## Adjusting the biaxial strain in the (010) plane to obtain a chosen volume per atom for Si2GeO6 (C2)

The question addressed by these PBE calculations in the unnamed plane-wave code is at which biaxial strain in the (010) plane the volume per atom of Si2GeO6 (C2) equals 13.44 Å³, within a tolerance of 0.04 Å³. Runs can be performed at -1.6, -0.8, 0, +0.8 and +1.6 %, and at no settings in between.

A first calculation at +1.6 % returns 14.01 Å³. At this point the result is too high. It is known that stretching a crystal usually gives it more volume. This points the search toward +0.8 %, where the value is 13.81 Å³. A linear estimate from the last two results places the target near -0.68 %, so the next run is at -0.8 %, the closest available setting. It yields 13.45 Å³. Since this falls within the tolerance, the search is finished.